# Strain along [111] under uniaxial stress as a route to a target mean nearest-neighbour distance in SiC (zinc blende)

Which strain along [111] under uniaxial stress gives SiC (zinc blende) a mean nearest-neighbour distance of 1.875 Å, within 0.002 Å, is determined here by calculations with PET-OMAD-S+D3(BJ) in UPET. Runs could be performed at -3, -1.5, 0, +1.5 and +3 % and at no other settings.

The search begins at −1.5 %, which gives 1.858 Å. The value so far was too low. Since stretching a crystal usually moves its atoms apart, the next run moved to +1.5 %, which gave 1.880 Å. The runs at −1.5 % and +1.5 % lie on either side of the target. At 0 %, between them, the value is 1.876 Å. Since this is within the tolerance of the target value, the search was complete after three runs.